The question was which of 14 crystals of space group F-43m has a transverse speed of sound of 2.2 km/s, to within 0.1 km/s. I calculated the transverse speed of sound for one candidate at a time with SevenNet-l3i5 in SevenNet 0.13.0. The candidates' volumes per atom, from calculations done earlier, are set out in this table:

```
candidate   volume per atom (Å³)
BaSrScTaO6                 14.02
Cd4SiSnO8                  13.41
TaCo4Mo                    12.39
CsRbTiCl6                  31.46
MgZnIn4O8                  13.28
MgZnAl4O8                   9.76
BaSrLiReO6                 13.31
Lu4MgHgS8                  24.24
MgSc4ZnO8                  12.22
AlW4S8                     17.92
ZrNi4Pd                    13.07
LiBeCuIr                   11.01
MgAl4SnO8                  10.89
Na2AlIn                    23.56
```

For crystals of space group F-43m, previous results suggest that where the volume per atom is larger, the transverse speed of sound is mostly lower. I let that guide the search.

The first candidate was CsRbTiCl6, with a transverse speed of sound of 1.2 km/s. With the result too low, I turned to Lu4MgHgS8, which has a smaller volume per atom (24.24 Å³), and obtained 2.0 km/s. Fitting a straight line to the last two results gives a volume per atom of 22.43 Å³ or so for the target. Among the rest, Na2AlIn is closest at 23.56 Å³, and its value came to 1.6 km/s. The result for Na2AlIn moved away from the target, against the rule of thumb, so the volume per atom is clearly not all that counts. Being below the target, this pointed towards a smaller volume per atom, so I took AlW4S8 next, with a volume per atom of 17.92 Å³, and got 2.1 km/s. This crystal fits the target, so no further candidates needed checking.